**Finding the share of Al replaced by Pb that gives Al5GaAs6 (Cm) a target lattice parameter b**

The question here is at which share of Al replaced by Pb the lattice parameter b of Al5GaAs6 (Cm) reaches 4.0487 Å, within 0.0040 Å. We answer it with PET-OMat-S calculations in UPET 0.3.1. You can choose from 0, 6.67, 10 and 20 %. Other settings cannot be run.

Running at 20 % first, we obtain 4.1225 Å. With the first run at the end of the range already too high, every remaining candidate lies on one side. The workflow picks 6.67 % and obtains 4.0754 Å. Still short of the target after a step in the right direction. At 0 %, further along, the value is 4.0505 Å. That is close enough to 4.0487 Å, and the search ends after three runs.